### The strain along [010] under uniaxial stress required for a prescribed uniaxial stress in RuMo3Si8 (Cmmm)

I ask at which strain along [010] under uniaxial stress the uniaxial stress of RuMo3Si8 (Cmmm) reaches -3.601 GPa, within 0.800 GPa, and answer this with PET-OMat-S calculations in UPET 0.3.1. Calculations were feasible at -2, -1, +1 and +2 % and at no other setting.

A first calculation at +2 % results in 7.723 GPa. At this point my result was too high. It is known that more stretching needs more tensile stress, so the next setting I chose was +1 %, and it yielded 4.055 GPa. Following a straight line through the last two runs, the target should lie near -1.1 %. The nearest available setting, -1 %, gives -3.656 GPa. The result agrees with -3.601 GPa within the tolerance, which concluded the search. In total I made three runs.